## Finding a crystal among crystals that contain cadmium that has the wanted maximum zone-centre phonon frequency without LO shift

This entry follows a search through 11 crystals that contain cadmium for a maximum zone-centre phonon frequency without LO shift of 288 cm⁻¹, within 20 cm⁻¹. Each candidate is calculated in turn with SevenNet-0, using SevenNet 0.13.0. Earlier calculations give the volume per atom of each candidate, listed below.

```
candidate                  volume per atom (Å³)
Mg2ZnCd3S6 (P2/m)                          19.8
MgZn5Cd2Te8 (P3m1)                         31.8
CdPbTeSe (R3m)                             29.1
Sc2Al3InCd3O12 (Cm)                        12.4
CdZnS2 (P3m1)                              23.2
SrCd2P2 (P-3m1)                            24.5
CdSnSe2 (P4/mmm)                           25.6
CdSnS3 (R32)                               22.9
In2Cd3SnO8 (Cm)                            14.9
CsCdI3 (cubic perovskite)                  44.1
CdPb2F6 (I4/mmm)                           16.1
```

For crystals that contain cadmium, earlier results point to a rule: a larger volume per atom usually means a lower maximum zone-centre phonon frequency without LO shift. That guides the choice of candidates.

1. The first candidate is CdSnSe2, with a maximum zone-centre phonon frequency without LO shift of 91 cm⁻¹.
2. The result is below the target, so the next candidate should have a smaller volume per atom. CdPb2F6, with 16.1 Å³, comes out at 387 cm⁻¹.
3. Drawing a straight line through the last two points, the target should sit near a volume per atom of 19.3 Å³. Mg2ZnCd3S6 is nearest among those left, with 19.8 Å³, and comes out at 305 cm⁻¹.

That matches the target of 288 cm⁻¹, so the search ends here.